### A screen of crystals that contain oxygen by density

In this part we want to find which of 13 crystals that contain oxygen has a density of 3.894 g/cm³, within 0.200 g/cm³. The density is calculated for one candidate at a time with SevenNet-l3i5 in SevenNet 0.13.0. To guide the search, the table shows the known mean atomic mass of each candidate.

| candidate | structure | mean atomic mass (u) |
|---|---|---|
| Sc2ZnO4 | R3m | 31.33 |
| SnPbO3 | R3c | 74.78 |
| CaCu2O2 | I4_1/amd | 39.83 |
| Cu4SiSnO8 | F-43m | 37.78 |
| SrCaC2O6 | Pmc2_1 | 24.77 |
| GdInO3 | C2/m | 64.01 |
| Lu2O3 | P-3m1 | 79.59 |
| CaTiO3 | R3m | 27.19 |
| SrHfTi2O6 | P4/mmm | 45.78 |
| MgP2O6 | C2/m | 20.25 |
| HfSi3O8 | Immm | 32.56 |
| LaYScAlO6 | R3 | 39.57 |
| Hf2NbAlO8 | I-4 | 50.41 |

For crystals that contain oxygen, a higher mean atomic mass usually goes along with a higher density, based on earlier results. This helped us choose the next candidate.

For LaYScAlO6, our first candidate, we get a density of 5.437 g/cm³. This is higher than we want, so we went to SrCaC2O6, whose mean atomic mass of 24.77 u is lower. We get 3.208 g/cm³. The linear estimate from the last two results is a mean atomic mass of about 29.32 u. We chose Sc2ZnO4, the nearest of those left at 31.33 u, and got 4.127 g/cm³. Following a straight line through the last two points, the target should be at a mean atomic mass of roughly 29.67 u. CaTiO3 (27.19 u) is the closest remaining candidate, and it gives 3.770 g/cm³. So this is the crystal we were looking for.